**Searching films that contain tin for a given surface energy**

Find, among 15 films that contain tin, one with a surface energy of 0.26 J/m² within 0.05 J/m². Each candidate is calculated in turn with MACE-MPA-0 in MACE.

Start from mean nearest-neighbour distance, known for each candidate from earlier calculations.

| candidate | crystal structure | film | mean nearest-neighbour distance (Å) |
|---|---|---|---|
| CdSnO3(0001) | R-3 | 15.0 Å | 2.11 |
| Si2Sn(110) | I4/mmm | 9.4 Å | 2.63 |
| SnPb4TeSe4(010) | R3m | 4.3 Å | 2.85 |
| SnPb(11-20) | R-3m | 8.5 Å | 3.26 |
| Ni3CuSn2(001) | Immm | 6.4 Å | 2.58 |
| CdSnTe3(11-20) | R3m | 6.6 Å | 2.83 |
| SnSb(110) | rock salt | 8.6 Å | 2.94 |
| GeSnO4(010) | P2_1/c | 4.7 Å | 1.89 |
| SnPb2Te2Se(11-20) | P-3m1 | 6.6 Å | 3.03 |
| Ni3Sn(100) | Pmmn | 8.4 Å | 2.57 |
| SnO2(001) | Pbcn | 5.2 Å | 2.03 |
| IrSn2(111) | fluorite | 11.0 Å | 2.76 |
| VCo2Sn(110) | Heusler | 4.3 Å | 2.39 |
| LiCuSn2(11-20) | P-3m1 | 8.5 Å | 2.65 |
| Nb8Sn(100) | I4/mmm | 9.8 Å | 2.80 |

Use the trend found earlier for films that contain tin: a larger mean nearest-neighbour distance mostly means a lower surface energy.

Calculating SnPb2Te2Se(11-20) first yields a surface energy of 0.37 J/m². This is too high, so a crystal with a larger mean nearest-neighbour distance comes next: SnPb(11-20), with a mean nearest-neighbour distance of 3.26 Å. It gives 0.29 J/m². This is the crystal sought, found after two runs.